Screening crystals that contain zinc for a specified band gap

Of 12 crystals that contain zinc, which reaches a band gap of 1.45 eV, within 0.10 eV? Calculations with GLLB-SC in GPAW answer this, one candidate at a time. Structures were relaxed beforehand with PBEsol. Known mean atomic mass of the candidates:

| candidate | structure | mean atomic mass (u) |
|---|---|---|
| ZnWO4 | P2/c | 52.20 |
| ZnPbSe2 | P3m1 | 107.63 |
| ZnCd5TeSe5 | Cm | 95.82 |
| ZnCd2Se3 | P3m1 | 87.85 |
| MgZn2S3 | I-4m2 | 41.87 |
| ZnCdF4 | Cmmm | 42.30 |
| ZnHgSnSe4 | I-4 | 100.08 |
| ZnSe | zinc blende | 72.18 |
| MgZnSe2 | P-4m2 | 61.91 |
| Zn3CdO4 | P-43m | 46.57 |
| K4ZnP2 | R-3m | 40.53 |
| ZnCd3S4 | Cm | 66.36 |

The choice is guided by earlier results for crystals that contain zinc: a higher mean atomic mass usually comes with a smaller band gap. The search starts with MgZnSe2, which gives 3.34 eV. This is too high, so the next candidate has a higher mean atomic mass: ZnCd5TeSe5, with 95.82 u. It gives 1.20 eV. The last two results, joined by a straight line, suggest a mean atomic mass of about 91.86 u. The nearest candidate still available is ZnCd2Se3 at 87.85 u. It gives 1.52 eV. That is close enough to the target, and this crystal is the one looked for.